Calculations with GLLB-SC in GPAW were used to determine at which biaxial strain in the (0001) plane the minimum direct gap of HfSiC2 (P3m1) comes to 1.78 eV, within 0.01 eV. Before these calculations, all structures were relaxed with PBE. Runs are available at -3, -1.5, 0, +1.5 and +3 % and at no other settings, which means the setting in question can only be one of these.

The first run, at +1.5 %, gives 1.82 eV. Since the value is too high and one run cannot indicate the direction, a second calculation is carried out at +3 %, with a result of 1.87 eV.

A straight line through the last two runs reaches the target at about +0.3 %, so the nearest available setting, 0 %, is taken next and gives 1.78 eV. This satisfies the tolerance, and the search is complete.